The volume per atom of TiVGe4 (F222) should come to 14.71 Å³, within 0.03 Å³. I searched for the biaxial strain in the (001) plane that does this, using PBEsol in GPAW 26.7.0. The calculations can only be done at -2.4, -1.6, -0.8 and 0 %, so those are the values to pick from.

I started at -1.6 %. That gave 14.53 Å³.

So far the value is too low. Since stretching a crystal usually gives it more volume, the next setting should be -0.8 %. It gives 14.71 Å³.

This lies within the tolerance of the target. The search took two runs.